Candidates: 11 antimony-doped crystals. Target change in volume per atom 2.928 % ± 0.090 %. One calculation per candidate, PBEsol, VASP.

Candidates with their distance to the site's neighbours, as calculated before:

```
candidate,crystal structure,defect,mean distance to neighbours (Å)
MgZnGe2O6,R3,"Sb-doped, cell of 40 atoms",2.0652
AlInCdO4,Imma,"Sb-doped, cell of 28 atoms",2.1655
Si5GeSnC5,P3m1,"Sb-doped, cell of 36 atoms",2.1782
Ge2SiN4,I-42d,"Sb-doped, cell of 28 atoms",2.0811
TaSi4C5,P3m1,"Sb-doped, cell of 40 atoms",2.0826
Al2Ga5As6P,R3m,"Sb-doped, cell of 42 atoms",2.5836
GaAs,zinc blende,"Sb-doped, cell of 32 atoms",2.5932
SiC,zinc blende,"Sb-doped, cell of 54 atoms",2.3156
Cd5Se4S,R3m,"Sb-doped, cell of 30 atoms",2.8173
GaIn2As3,P3m1,"Sb-doped, cell of 36 atoms",2.7647
KAlSiO4,P6_3,"Sb-doped, cell of 42 atoms",1.9544
```

Previous results for antimony-doped crystals: larger distance to the site's neighbours, mostly smaller change in volume per atom. Used to order the candidates.

First candidate: Sb-doped AlInCdO4. Change in volume per atom: 1.174 %.

Below target, so smaller distance to the site's neighbours next: Sb-doped KAlSiO4, distance to the site's neighbours 1.9544 Å, gives 2.971 %.

That meets the target of 2.928 %, so this crystal is the one looked for. Stopped after two runs.